Suppose we want a crystal with a transverse speed of sound of 4.86 km/s, give or take 0.03 km/s, among 10 crystals that contain tellurium. We calculate the transverse speed of sound of the candidates one by one with MACE-MPA-0, using MACE. For each candidate we already know the mean atomic mass, as the following table shows.

\begin{tabular}{lrr}
\hline
candidate & structure & mean atomic mass (u) \\
\hline
Cu3PTe4 & I-42m & 91.50 \\
CdTe & P3\_121 & 120.00 \\
TeSO6 & R-3 & 31.96 \\
Mg3PbTe2Se2 & Cm & 86.66 \\
Sc3Zr3FeTe2 & Amm2 & 79.95 \\
Ge2Pb2Te3Se & Pmmm & 127.68 \\
Mg4Zn3HgTe6Se2 & Cm & 88.59 \\
CuBiTe2 & Pnma & 131.93 \\
CaCu2GeTe4 & Aem2 & 93.77 \\
Ba3Zn3As2TeO14 & P321 & 48.24 \\
\hline
\end{tabular}

For crystals that contain tellurium, earlier results show that the mean atomic mass and the transverse speed of sound mostly move in opposite directions, so that a higher mean atomic mass goes with a lower transverse speed of sound. We used this trend to pick the next candidate.

First we calculate Mg4Zn3HgTe6Se2, which gives 1.82 km/s. The result is below the target. Following the rule of thumb, we turn to a lower mean atomic mass and try TeSO6 (31.96 u), which gives 4.85 km/s. That matches the target of 4.86 km/s, and so this crystal is the one sought. The search took two runs in total.